The aim is to find, among 12 crystals of space group P3m1, a crystal whose volume per atom is within 0.40 Å³ of 16.33 Å³. Each candidate is calculated in turn with rev-vdW-DF2 in VASP.

The known mean atomic mass of the candidates is as follows:

| candidate | mean atomic mass (u) |
|---|---|
| Re4Te5Se3 | 134.98 |
| Ge2Sb2Te5 | 114.09 |
| NbWSe2S2 | 83.13 |
| In2GeSb2Te7 | 119.92 |
| Hf2TiTe2Se4 | 108.44 |
| Re4Te2Se3S3 | 111.09 |
| Sr3As4P2Cl4 | 58.95 |
| V2WSe4S2 | 73.97 |
| Ti4Se7S | 64.69 |
| TiGe2SbTe5 | 105.88 |
| Bi2PCl | 121.10 |
| Si5Ge3Sn3C5 | 48.41 |

Previous results for crystals of space group P3m1 link a higher mean atomic mass mostly to a larger volume per atom, and the choice is based on this. The search begins with Ge2Sb2Te5, with a volume per atom of 30.23 Å³. A lower mean atomic mass should lower the result, so Si5Ge3Sn3C5 (48.41 u) is calculated next, giving 16.42 Å³. This result is within tolerance of the target, so this is the crystal sought.